Which of 10 films that contain lead has a minimum direct gap of 0.8 eV, within 0.1 eV? Calculations with r2SCAN in the unnamed code are run for one candidate at a time.

Previous calculations have determined the mean nearest-neighbour distance of all candidates. The table gives these results.

\begin{tabular}{lrrr}
\hline
candidate & crystal structure & film & mean nearest-neighbour distance (Å) \\
\hline
Pb3Se2S(010) & Immm & 12.1 Å & 2.81 \\
SnPbO3(110) & Cmcm & 12.4 Å & 2.10 \\
ZnPbO2(010) & P2\_1/m & 5.5 Å & 1.92 \\
Ba6Sr5Pb4S15(100) & – & 11 Å, Pb at the surface & 2.94 \\
PbSO3(010) & P2\_1/m & 10.6 Å & 1.72 \\
Ge2Pb3Te5(11-20) & – & 11 Å, Ge at the surface & 3.04 \\
SnPbSe2(11-20) & R-3m & 13.0 Å & 2.80 \\
Pb3O4(100) & Pbam & 13.6 Å & 2.22 \\
SnPbTeS(11-20) & R3m & 4.4 Å & 2.72 \\
MoPbO4(001) & I4\_1/a & 6.0 Å & 1.89 \\
\hline
\end{tabular}

In films that contain lead, the minimum direct gap and the mean nearest-neighbour distance have mostly varied in opposite directions in earlier results. The search relies on this tendency when choosing candidates. SnPbTeS(11-20) is calculated first. The result is 1.6 eV. Since the result is too high, a candidate with a larger mean nearest-neighbour distance is chosen. Ge2Pb3Te5(11-20) has a mean nearest-neighbour distance of 3.04 Å and gives 0.2 eV. A linear estimate from the last two results places the target near a mean nearest-neighbour distance of 2.90 Å. The closest remaining candidate is Ba6Sr5Pb4S15(100), at 2.94 Å. Its result is 1.5 eV. The search ends without a match. The results so far and the rule that guided the search put the mean nearest-neighbour distance of the wanted crystal between 2.94 Å and 3.04 Å. None of the untried candidates falls in that range. The closest result was that of Ge2Pb3Te5(11-20), at 0.2 eV.